## Setting the biaxial strain in the (110) plane to match a wanted density for SiGe (zinc blende)

We want to find the biaxial strain in the (110) plane at which SiGe (zinc blende) has a density of 3.887 g/cm³, give or take 0.010 g/cm³. The runs use PBE in VASP. The set of settings that can be run is fixed to -1.2, 0, +1.2 and +2.4 %.

To begin, we calculate at +1.2 %. The result is 3.745 g/cm³. The result so far is too low. Since stretching a crystal usually lowers its density, the next run moves to 0 %, which gives 3.817 g/cm³.

From the last two runs, a linear estimate lands at about −1.2 %. The closest setting we have is −1.2 %. There the value is 3.890 g/cm³. Since the value is within the tolerance, the workflow stops at this point.

The table below lists every run described above, in the order they were carried out.

```
strain (%)  density (g/cm³)
1.2                   3.745
0                     3.817
−1.2                  3.890
```